**Finding the share of Sr replaced by Ba that sets the mean nearest-neighbour distance of SrIF (single layer)**

The goal is a mean nearest-neighbour distance of 2.8055 Å for SrIF (single layer), within 0.0070 Å. We vary the share of Sr replaced by Ba and calculate with PBEsol in VASP. Calculations are available only at 0, 25, 50, 75 and 100 %.

We start at 50 %. This gives 2.8323 Å. Too high so far. With one run, the way is unclear. We test 100 %, which gives 2.9523 Å. Wrong direction. The next setting, 25 %, lies on the other side and gives 2.8044 Å. This is within the tolerance of the target, so the search stops.